We set out to find which of 8 crystals that contain cadmium has a density of 4.48 g/cm³, within 0.03 g/cm³, calculating the density with MS-PBEl in VASP 6.6.1 for one candidate at a time. We started from the known mean atomic mass of all candidates, given in the table below.

| candidate | structure | mean atomic mass (u) |
|---|---|---|
| Cd2TeSe | P-4m2 | 108 |
| MnCdTe2 | P-4m2 | 106 |
| ZnCd3S4 | P-43m | 66 |
| CdPbS2 | P4/mmm | 96 |
| CdGeAs2 | I-42d | 84 |
| CdSnAs2 | I-42d | 95 |
| ZnCd3Se4 | P-43m | 90 |
| Mg3Cd5Si4 | P-43m | 62 |

For crystals that contain cadmium, previous results indicate that the density tends to be higher where the mean atomic mass is higher, and the choice of the next candidate followed this trend.

For MnCdTe2, the first candidate, the density turned out to be 5.19 g/cm³. This is too high, so we turned next to a crystal with a lower mean atomic mass, namely ZnCd3Se4, whose mean atomic mass is 90 u. It gave 5.35 g/cm³. The calculation for ZnCd3Se4 did not follow the rule of thumb and led away from the target, so the mean atomic mass cannot be the whole story. We pressed on with the remaining candidates. With the value above the target, we moved to ZnCd3S4, whose mean atomic mass of 66 u is lower, and found 4.50 g/cm³. With this result the sought crystal had been found, and no further candidates were examined.